At which biaxial strain in the (0001) plane does the in-plane stress of Zr2AgC (P6_3/mmc) equal -1.279 GPa, within 0.300 GPa? PBEsol calculations in VASP 6.6.1 are used to answer this. Runs are available at -1, -0.5, +0.5 and +1 % and at no intermediate or further settings.

A first run at -1 % results in -2.747 GPa. The result so far is too low. Since more stretching needs more tensile stress, the next run used -0.5 %, which gave -1.352 GPa. This is within the tolerance, so the search ends after two runs.